Which crystal has a reflectance at 589 nm of 68.4 %, within 1.0 %? There are 10 crystals of space group I4/mmm to choose from. We calculate the reflectance at 589 nm for one at a time, with PBEsol in VASP 6.6.1. Start with what is known. Earlier calculations give the following minimum direct gaps for the candidates.

| candidate | minimum direct gap (eV) |
|---|---|
| Ti3Bi4O12 | 2.4 |
| Pb3Te2Se | 0.3 |
| MgSn2SeS2 | 0.3 |
| Ca2GeO4 | 3.7 |
| Ta2PbBi2O9 | 2.7 |
| Ba3PdO4 | 2.2 |
| MgGe2SeS2 | 0.4 |
| CaTa2Bi2O9 | 2.6 |
| MgPb2SeS2 | 1.1 |
| BaTa2Bi2O9 | 2.4 |

To choose, we look at earlier results for crystals of space group I4/mmm. There, a lower reflectance at 589 nm mostly goes with a larger minimum direct gap.

1. Start with Ba3PdO4. Its reflectance at 589 nm is 21.1 %.
2. We are too low. A crystal with a smaller minimum direct gap should help. Pb3Te2Se has 0.3 eV and gives 68.9 %.

The search ends here, since this crystal is the one we looked for.